## Search for a target band gap among crystals of space group P6_3

The search seeks, among 8 crystals of space group P6_3, one with a band gap of 2.170 eV to within 0.300 eV, calculating each candidate in turn with PBEsol in Quantum ESPRESSO.

For each candidate, the formation energy from earlier calculations is as follows.

| candidate | formation energy (eV/atom) |
|---|---|
| CsNaBeF4 | −3.0277 |
| La3AgGeS7 | −1.5866 |
| Y3AlCdS7 | −1.6539 |
| La3AgSiS7 | −1.6760 |
| InIO3 | −0.5129 |
| RbNaBeF4 | −3.0134 |
| Si3Sb4 | 0.3667 |
| AgIO3 | −0.3245 |

For crystals of space group P6_3, earlier results indicate that the band gap mostly falls as the formation energy rises: a higher formation energy usually means a smaller band gap. This informs the selection.

Starting with CsNaBeF4, the result is 6.362 eV.

The value is too high. AgIO3 is calculated next, because its formation energy of −0.3245 eV/atom is higher. The result is 2.032 eV.

It is thus the crystal sought, found after two runs.